The maximum zone-centre phonon frequency without LO shift across crystals of space group I4/mmm and the search for a target value

The question: which of 13 crystals of space group I4/mmm has a maximum zone-centre phonon frequency without LO shift of 616.12 cm⁻¹, within 20.00 cm⁻¹? The maximum zone-centre phonon frequency without LO shift is calculated with PET-OMat-S in UPET, one candidate at a time.

The mean nearest-neighbour distance of every candidate is known from earlier calculations. Here they are.

```json
[
  {"candidate": "Cu3Pb", "mean nearest-neighbour distance (Å)": 2.78},
  {"candidate": "ZrV2C3", "mean nearest-neighbour distance (Å)": 2.06},
  {"candidate": "TiGe3", "mean nearest-neighbour distance (Å)": 2.72},
  {"candidate": "BaPt2B2", "mean nearest-neighbour distance (Å)": 2.44},
  {"candidate": "Fe4Ni3Pt", "mean nearest-neighbour distance (Å)": 2.56},
  {"candidate": "NbAl3", "mean nearest-neighbour distance (Å)": 2.73},
  {"candidate": "TaW2", "mean nearest-neighbour distance (Å)": 2.77},
  {"candidate": "AlCu3Pt4", "mean nearest-neighbour distance (Å)": 2.64},
  {"candidate": "InCo2Ni", "mean nearest-neighbour distance (Å)": 2.62},
  {"candidate": "Sb2TeS2", "mean nearest-neighbour distance (Å)": 2.88},
  {"candidate": "Co3Pd2Pt2", "mean nearest-neighbour distance (Å)": 2.58},
  {"candidate": "Ta3Nb2", "mean nearest-neighbour distance (Å)": 2.87},
  {"candidate": "YNi2P2", "mean nearest-neighbour distance (Å)": 2.41}
]
```

Earlier results for crystals of space group I4/mmm show a trend. Those with a larger mean nearest-neighbour distance mostly have a lower maximum zone-centre phonon frequency without LO shift. We use this to guide the choice.

The first candidate is InCo2Ni. Its maximum zone-centre phonon frequency without LO shift comes out as 248.26 cm⁻¹.

The result is too low. ZrV2C3 has a smaller mean nearest-neighbour distance, namely 2.06 Å. It comes out at 702.80 cm⁻¹.

The last result is too high. So the next candidate has a larger mean nearest-neighbour distance: YNi2P2, at 2.41 Å. It gives 388.38 cm⁻¹.

The search ends here without a match. From the results so far and the rule that guided the search, the wanted crystal should have a mean nearest-neighbour distance between 2.06 Å and 2.41 Å. None of the untried candidates has a mean nearest-neighbour distance in that range. The closest result was that of ZrV2C3, at 702.80 cm⁻¹.